This brief searches 14 crystals that contain tin for one whose density of states near the Fermi level is 0.34 states/eV per atom, to within 0.02 states/eV per atom. Each candidate is calculated in turn with rev-vdW-DF2, using CP2K. Structural relaxation was done beforehand, with PBE. Already available for all candidates is the mean atomic mass, shown in the table.

```
candidate         mean atomic mass (u)
CuAuSn2 (P-3m1)                  124.5
SnGeSiC (P3m1)                    57.9
AuSn4 (Ccce)                     134.4
Si5Ge4Sn (R3m)                    55.0
CuAuPtSn (F-43m)                 143.6
InAuPtSn (F-43m)                 156.4
Ge2SnPb2C (P3m1)                 115.1
Ge5Sn (P3m1)                      80.3
CuAg5Sn2 (Pmm2)                  105.0
Au3Pd3Sn2 (R-3m)                 143.4
Si3SnC2 (P3m1)                    37.8
Mo2Ge2SnC (P3m1)                  78.0
Sn5Sb (Cm)                       119.2
SiGe2Sn (P3m1)                    73.0
```

Within crystals that contain tin, those with a higher mean atomic mass have mostly shown a higher density of states near the Fermi level in earlier results, and this guides the search.

First in line is Au3Pd3Sn2, with a calculated value of 0.44 states/eV per atom.

This is too high, so a crystal with a lower mean atomic mass is tried next: CuAuSn2, whose mean atomic mass is 124.5 u. It gives 0.34 states/eV per atom.

This is the crystal that was sought, and no further candidates need to be checked.